So, for Si2N2O (Cmc2_1), we're looking for the biaxial strain in the (010) plane where the band gap comes out at 5.297 eV, within 0.020 eV. Each run is a PBEsol+D3 calculation in GPAW 26.7.0. Before any of these calculations, the crystal structures had been relaxed with PBEsol, which is another method. Before guessing, remember that the setting can only be -3, -2, -1 and 0 %, because those are the runs we are able to do.

First we try -3 %, which gives 5.623 eV. Look at where we started: an end of the range, and the value was already too high. Only one direction is left, so we go to -2 %, which gives 5.468 eV.

A linear estimate from the last two runs points to about -0.9 %. Taking the nearest available setting, -1 %, we get 5.305 eV. So we are within the tolerance of the target and can stop here.